# Selection of a crystal with a target density of states near the Fermi level from crystals that contain carbon

Among 10 crystals that contain carbon, the one with a density of states near the Fermi level of 0.72 states/eV per atom, within 0.02 states/eV per atom, is sought. The density of states near the Fermi level is calculated with PW91 in SIESTA for one candidate at a time. Prior to these calculations, all structures were relaxed with r2SCAN. Known values of the mean atomic mass for the candidates are collected in the table below.

```
candidate,mean atomic mass (u)
ZrMoCN (R3m),53.30
ZrHfC2 (P4/mmm),73.43
TiWSiC (R3m),67.95
Nb2SiC (Pmmn),56.48
NbWSiC (R3m),79.21
TaWSiC (R3m),101.22
TiMoCN (R3m),42.46
ZrC (rock salt),51.62
HfMoCN (R3m),75.11
Si6SnC3 (Cm),32.33
```

The choice of candidates is guided by earlier results for crystals that contain carbon, in which a higher mean atomic mass mostly goes with a higher density of states near the Fermi level.

The search starts with TiMoCN, which gives 0.39 states/eV per atom. This result is below the target, so a crystal with a higher mean atomic mass is taken next: TiWSiC, whose mean atomic mass is 67.95 u. It gives 0.72 states/eV per atom. The target is thereby met within the tolerance, and this crystal is taken as the one looked for.